The task is to find which of 11 crystals of space group Pmm2 that contain selenium has a Debye temperature of 147 K, to within 5 K. We work through the candidates one by one. The calculations use PET-MAD-S 1.6 in UPET 0.3.1. For each candidate, the mean atomic mass is known in advance. The values are listed here.

| candidate | mean atomic mass (u) |
|---|---|
| Mg3CdSeS3 | 45.1 |
| Mg2Cd4Te5Se | 101.3 |
| Cd4TeSe3 | 101.8 |
| InCuSeS | 72.3 |
| ZnCdSeS | 72.2 |
| ZnHgTeSe | 118.1 |
| Zn4TeSe3 | 78.3 |
| MgPbTeSe | 109.5 |
| Hg4TeSe3 | 145.9 |
| TlCuSeS | 94.7 |
| Mg3CdTe3Se | 80.9 |

I used a trend from earlier results for crystals of space group Pmm2 that contain selenium. In these, a higher mean atomic mass mostly comes with a lower Debye temperature.

Our first candidate is ZnCdSeS, with a calculated Debye temperature of 246 K. Since the result is too high, we look for a higher mean atomic mass. ZnHgTeSe has 118.1 u. Its result is 175 K. From the last two results, a straight line suggests a mean atomic mass near 136.2 u. We take Hg4TeSe3, whose mean atomic mass is 145.9 u. The result is 133 K. After three runs, the search did not find the wanted crystal. Its mean atomic mass should lie between 118.1 u and 145.9 u, given the search rule and the results so far. We have no untried candidate with a mean atomic mass in that range. Of the crystals we tried, Hg4TeSe3 came closest, with 133 K.